Calculations with Stillinger-Weber, performed in LAMMPS 22 Jul 2025, are used to find the share of Te replaced by S at which Hg4Te3Se (Pmm2) has a volume per atom of 29.908 Å³, allowing a deviation of 0.300 Å³. Calculations are available only at the settings 0, 33.3, 66.7 and 100 %.

The initial run is made at 66.7 % and gives 27.795 Å³. The value is below the target, and one result alone does not indicate the direction to go. A second run at 0 % gives 32.231 Å³. From the last two runs, a linear estimate puts the target at roughly 35 %. At 33.3 %, the nearest setting available, the result is 29.916 Å³. This meets the target of 29.908 Å³ within the tolerance, and the search concludes after three runs.